Screening crystals that contain carbon for a wanted minimum direct gap

Target: a minimum direct gap of 3.38 eV, within 0.10 eV, for one of 10 crystals that contain carbon. Calculations are done one at a time with LDA in SIESTA. Structures used here were first relaxed at the r2SCAN level. Known mean atomic masses of the candidates:

| candidate | mean atomic mass (u) |
|---|---|
| ZrSi3C4 (Amm2) | 27.94 |
| TiSi3C4 (Amm2) | 22.52 |
| ZrSiC2 (P6_3mc) | 35.83 |
| SnC (P6_3mc) | 65.36 |
| SrCaC2O6 (Pmc2_1) | 24.77 |
| HfC (P6_3mc) | 95.25 |
| GeC (P3m1) | 42.32 |
| MnCO3 (R-3c) | 22.99 |
| ZrSiC2 (P3m1) | 35.83 |
| SiC (P6_3mc) | 20.05 |

Guide for the choice: in earlier results for crystals that contain carbon, a higher mean atomic mass mostly comes with a smaller minimum direct gap. Run 1 is HfC. Result: 0.78 eV. The result is below target. Next comes GeC, whose mean atomic mass is lower at 42.32 u, and it gives 3.21 eV. To bring the value up, ZrSiC2 (P6_3mc) is chosen (mean atomic mass 35.83 u, lower). Result: 0.67 eV. For ZrSiC2 (P6_3mc) the value went the wrong way. The mean atomic mass alone does not decide the outcome. To bring the value up, SiC is chosen (mean atomic mass 20.05 u, lower). Result: 3.31 eV. This is the crystal that was looked for, so the search stops here.